# Crystals that contain oxygen: a search by shear modulus

Our task is to find, among 9 crystals that contain oxygen, a crystal whose shear modulus is 90.73 GPa, within 2.00 GPa. We use MACE-MPA-0 in MACE and calculate one candidate after another.

Each candidate's formation energy is known from earlier calculations, as shown in this table:

| candidate | structure | formation energy (eV/atom) |
|---|---|---|
| SrSc2SnO6 | R3 | −2.9714 |
| Si3Se2O4 | C2 | −1.9025 |
| Sr3Ru2SnO9 | P4/mmm | −2.0252 |
| Ba2ScTaO6 | P4/mmm | −3.2746 |
| LiAlPb2O6 | P-31m | −1.5047 |
| Rb2Y2S3O | Pm | −2.0457 |
| Ti4SN4O | Cm | −1.5803 |
| MgZnO2 | R3m | −2.1623 |
| MgTeO4 | Cmcm | −1.6397 |

We can use a trend seen in earlier results for crystals that contain oxygen. Those with a higher formation energy mostly have a lower shear modulus, which tells us where to look. First we calculate LiAlPb2O6 and get a shear modulus of 61.07 GPa. To bring the value up, we go to a crystal with a lower formation energy: MgZnO2, at −2.1623 eV/atom. This gives 45.44 GPa. The result for MgZnO2 moved away from the target, against the rule of thumb. So the formation energy does not decide everything here, and we carry on with the search. To bring the value up, we go to a crystal with a lower formation energy: Ba2ScTaO6, at −3.2746 eV/atom. This gives 90.91 GPa. This crystal meets the target of 90.73 GPa, so no more candidates need to be checked. In total the search took three runs.